Here we go through 9 crystals that contain sulfur, calculating the density of states near the Fermi level of one at a time with optB88-vdW in VASP, until one reaches 0.13 states/eV per atom within 0.02 states/eV per atom. The table below lists the volume per atom of each candidate, taken from earlier calculations.

| candidate | structure | volume per atom (Å³) |
|---|---|---|
| BaCd2S3 | Cmmm | 28.02 |
| NbSnS4 | P-6m2 | 21.31 |
| TaS2 | R3m | 19.79 |
| NiS | NiAs type | 13.50 |
| SrCd2S3 | Cmmm | 25.94 |
| Co3Pb2S2 | R-3m | 16.94 |
| PtSO | P4/nmm | 13.08 |
| TaSnS4 | P-6m2 | 21.34 |
| MoSO | P4/nmm | 14.13 |

Earlier results for crystals that contain sulfur show that those with a larger volume per atom mostly have a lower density of states near the Fermi level. This guides the choice of candidates.

The first candidate is Co3Pb2S2, and its density of states near the Fermi level comes out as 0.65 states/eV per atom. We need a lower value, so we choose BaCd2S3 with its larger volume per atom of 28.02 Å³. It gives 0.09 states/eV per atom. From the last two results, a linear estimate suggests a volume per atom of about 27.23 Å³. We take SrCd2S3, the nearest remaining crystal at 25.94 Å³, and get 0.14 states/eV per atom. This crystal meets the target of 0.13 states/eV per atom, so the search stops after three runs.